For PbSbAsO6 (P-31c), which biaxial strain in the (0001) plane brings the density to 6.338 g/cm³? We accept a result within 0.020 g/cm³. Calculations are done with MACE-MPA-0, using MACE. The available settings are -2.4, -1.2, 0, +1.2 and +2.4 %. No other values can be run.

At 0 %, the first run gives 6.455 g/cm³. We try +1.2 % next, because the value is too high and stretching a crystal usually lowers its density. The run gives 6.369 g/cm³. The direction is right, so we keep going. At +2.4 %, the result is 6.288 g/cm³. The neighbours +1.2 % and +2.4 % enclose the target of 6.338 g/cm³. Still, neither result is within the tolerance. The best available setting is +1.2 %, with 6.369 g/cm³. A linear estimate places the target at roughly +1.7 %.